At what pressure does Sn (diamond) reach a density of 5.494 g/cm³, within 0.010 g/cm³? To find out, I run calculations with PET-OMat-S in UPET. The setup allows runs at 0, 0.5, 1, 1.5 and 2 GPa, with no settings in between or beyond these.

First run: at 0 GPa, the value is 5.352 g/cm³. The value so far is too low. Since pressure raises the density, the next run moves to 1 GPa, which gives 5.492 g/cm³. This lies within the tolerance of the target, so the search ends here.